For 12 crystals that contain oxygen, the density is not yet known. The crystal that reaches 5.727 g/cm³, within 0.100 g/cm³, is located by calculating the candidates successively with AM05 in VASP. As a guide, the table below gives the mean atomic mass, which is known for every candidate:

<table>
<tr><th>candidate</th><th>mean atomic mass (u)</th></tr>
<tr><td>PbTiO3 (cubic perovskite)</td><td>60.61</td></tr>
<tr><td>VCuO2 (P6_3/mmc)</td><td>36.62</td></tr>
<tr><td>Zn3SnO4 (P3m1)</td><td>47.36</td></tr>
<tr><td>Zn3HgO4 (P3m1)</td><td>57.59</td></tr>
<tr><td>Ca2ZrTaO6 (P4/mmm)</td><td>44.83</td></tr>
<tr><td>Ba2ZrNbO6 (P4/mmm)</td><td>55.48</td></tr>
<tr><td>ZrHfGe2O6 (R3m)</td><td>51.10</td></tr>
<tr><td>K2Zn2CO (P-6m2)</td><td>39.49</td></tr>
<tr><td>BaZr2SnO6 (Pmm2)</td><td>53.45</td></tr>
<tr><td>SnO2 (P6_222)</td><td>50.24</td></tr>
<tr><td>Sr2TiSnO6 (P4/mmm)</td><td>43.78</td></tr>
<tr><td>Sr2ZrRuO6 (P4/mmm)</td><td>46.35</td></tr>
</table>

Earlier results for crystals that contain oxygen show that those with a higher mean atomic mass mostly have a higher density. This guides the choice of candidates. Starting with Sr2ZrRuO6, one obtains a density of 5.891 g/cm³. Since the value is too high, Ca2ZrTaO6 is calculated next, its mean atomic mass (44.83 u) being lower. The result is 5.628 g/cm³. Its value lies within the tolerance, and this crystal is accordingly the one that was sought. The search required two runs.